Which of 10 crystals that contain indium has a band gap of 0.30 eV, within 0.05 eV? We calculate the band gap of one candidate at a time with LDA in VASP 6.6.1.

Earlier calculations already give the volume per atom of each candidate, listed below.

```
candidate   structure  volume per atom (Å³)
AlInCu2O4        P2/m                  11.4
GaIn3Sb4        P-43m                  32.2
In3Au            Pmm2                  21.7
YScInN3          Cmmm                  12.5
Y2InN3          P-3m1                  13.4
LiIn2Pt       Heusler                  16.8
Y6AlInN8         C2/m                  13.1
GaIn3S4         I-42m                  22.3
Al3InN4          Pmm2                  11.3
AlGaIn2As4       Pmm2                  24.8
```

Earlier data on crystals that contain indium suggest that the volume per atom and the band gap move apart: a larger volume per atom mostly comes with a smaller band gap. The choice of candidates follows this.

1. The search starts with Al3InN4. Its band gap is 2.12 eV.
2. That is too high, so we pick a crystal with a larger volume per atom: GaIn3Sb4, with 32.2 Å³. It gives 0.00 eV.
3. Too low. We turn to AlGaIn2As4, whose volume per atom is smaller at 24.8 Å³, and obtain 0.28 eV.

The result meets the target of 0.30 eV, so this crystal is the answer.